Finding a crystal with a given effective electron mass among crystals of space group C2

PBEsol calculations in GPAW are run on 11 crystals of space group C2, one at a time, until one shows an effective electron mass of 0.87 mₑ within 0.03 mₑ.

From earlier calculations, the candidates have the following minimum direct gaps:

| candidate | minimum direct gap (eV) |
|---|---|
| AuAsP2S7 | 1.1 |
| AuAsP2Se7 | 0.7 |
| AlB2BiO6 | 4.4 |
| SiGe2SnO8 | 2.9 |
| AuAsP2O7 | 2.4 |
| SiGeSn2O8 | 2.7 |
| Na4SiCS6 | 1.7 |
| Ag6HS2Cl | 1.3 |
| BiSbSe3 | 0.6 |
| MgGa2Se2S2 | 2.2 |
| Ga2Cu2SeS3 | 0.6 |

Earlier results for crystals of space group C2 show that those with a larger minimum direct gap mostly have a larger effective electron mass. This guides the choice.

The first calculation, for SiGe2SnO8, gives an effective electron mass of 0.53 mₑ.

Since the value falls short of the target, we pick AlB2BiO6, with a larger minimum direct gap of 4.4 eV. Its result is 0.85 mₑ.

This crystal is the match, and the search concludes.